To identify a crystal with a maximum zone-centre phonon frequency without LO shift of 182.6 cm⁻¹ (tolerance 20.0 cm⁻¹) among 13 crystals of space group R-3m, candidates were calculated sequentially with PET-MAD-S 1.6 in UPET 0.3.1.

Values of mean nearest-neighbour distance for each candidate, from earlier calculations, are listed below.

| candidate | mean nearest-neighbour distance (Å) |
|---|---|
| HfNb4C2N3 | 2.2071 |
| Sr2NF | 2.6218 |
| AuPd | 2.8236 |
| ScGaP2 | 2.5909 |
| Cu3Pt2 | 2.5636 |
| Li4AgBr5 | 2.7565 |
| Na3Ag2Cl5 | 2.7937 |
| Hf5SiN8 | 2.0380 |
| LiAgCl2 | 2.6391 |
| Al7Tl | 2.8208 |
| Zr2Hf2PC3 | 2.3466 |
| SnPbSe2 | 3.0423 |
| ScTaC2 | 2.2502 |

In earlier results for crystals of space group R-3m, mean nearest-neighbour distance and maximum zone-centre phonon frequency without LO shift mostly change in opposite directions. Candidates are chosen accordingly.

1. For ScTaC2, the first candidate, the calculated maximum zone-centre phonon frequency without LO shift is 696.1 cm⁻¹.
2. Too high. Moving to a larger mean nearest-neighbour distance, the next run is SnPbSe2 (mean nearest-neighbour distance 3.0423 Å), with a result of 136.3 cm⁻¹.
3. Below target. Next is AuPd, with a smaller mean nearest-neighbour distance (2.8236 Å). Result: 187.5 cm⁻¹.

This is the required crystal. The search is complete after three runs.